The task is to find the share of Ga replaced by B that brings the density of GaN (zinc blende) to 4.61 g/cm³ within 0.10 g/cm³. I use r2SCAN in VASP 6.6.1 for each run. I can only carry out calculations at 0, 25, 50, 75 and 100 % and at no other setting.

A first run at 25 % yields 5.83 g/cm³. Too high. I need a second run to see which way to move, and at 0 % I obtain 6.07 g/cm³. Wrong direction. I switch to the other side, at 50 %, and find 5.35 g/cm³. That moved toward the target but fell short. I continue to 100 % and get 3.49 g/cm³. I draw a straight line through the last two results. It meets the target near 70 %, so I run at 75 %, the closest setting, and get 4.57 g/cm³. The run at 75 % gives 4.57 g/cm³, which lies within the tolerance. So the answer is 75 %, found in five runs.